Candidates: 11 films that contain tellurium. Wanted: an ionisation energy of 6.246 eV, tolerance 0.060 eV. The ionisation energy is computed candidate by candidate with HSE06@PBE in GPAW. Geometry relaxation was done separately, using r2SCAN. Table of band gaps, one per candidate, from earlier calculations:

| candidate | crystal structure | film | band gap (eV) |
|---|---|---|---|
| Ge2SnTe2Se(11-20) | P3m1 | 6.3 Å | 1.15 |
| Cs2Te3(110) | Cmc2_1 | 20.6 Å | 1.32 |
| TlAgTe(010) | Pnma | 9.7 Å | 1.52 |
| MgTe(10-10) | wurtzite | 4.0 Å | 3.67 |
| ZnCdTe2(11-20) | P3m1 | 8.8 Å | 2.50 |
| MgZn2Te3(100) | Imm2 | 8.7 Å | 2.87 |
| Cd3Te2Se(010) | Imm2 | 13.5 Å | 1.73 |
| MgCdTe2(11-20) | P3m1 | 4.6 Å | 3.31 |
| NaLaTe2(10-10) | R-3m | 6.6 Å | 2.18 |
| Pb2TeSe(110) | P4mm | 6.3 Å | 1.47 |
| Zn3Te2Se(11-20) | P3m1 | 6.4 Å | 2.52 |

For films that contain tellurium, earlier results link band gap and ionisation energy. A larger band gap mostly means a higher ionisation energy. The next candidate is chosen on that basis.

First: Pb2TeSe(110). Result: 4.699 eV.

That is too low. Next comes a crystal with a larger band gap: MgCdTe2(11-20), at 3.31 eV. It gives 6.285 eV.

This is the crystal that was looked for. The search ends here.